# A target formation energy among crystals of space group Pmm2

This record follows a search through 8 crystals of space group Pmm2 for a formation energy of -1.510 eV/atom, within 0.100 eV/atom. Each candidate is calculated in turn with SevenNet-0+D3(BJ), using SevenNet 0.13.0.

We already have the volume per atom of every candidate from earlier calculations. These values are:

| candidate | volume per atom (Å³) |
|---|---|
| B2SbAs | 15.8 |
| Ga2SbAs | 25.6 |
| NaLiTa2O6 | 12.5 |
| In2SbAs | 31.6 |
| Ti2IBrN2 | 19.0 |
| Sr2ZrHfO6 | 14.3 |
| Al2SbAs | 25.6 |
| KLaTi2O6 | 12.0 |

We rely on a trend seen in earlier results for crystals of space group Pmm2. Those with a larger volume per atom mostly have a higher formation energy. For the first candidate, Sr2ZrHfO6, the formation energy comes out as -3.396 eV/atom. The value lies below the target. The next candidate, Ga2SbAs, has a larger volume per atom of 25.6 Å³ and yields -0.184 eV/atom. Drawing a straight line through the last two results, we expect the target near a volume per atom of 20.9 Å³. Ti2IBrN2, with 19.0 Å³, is the nearest remaining candidate and gives -1.480 eV/atom. This crystal meets the target of -1.510 eV/atom, and the search stops after three runs.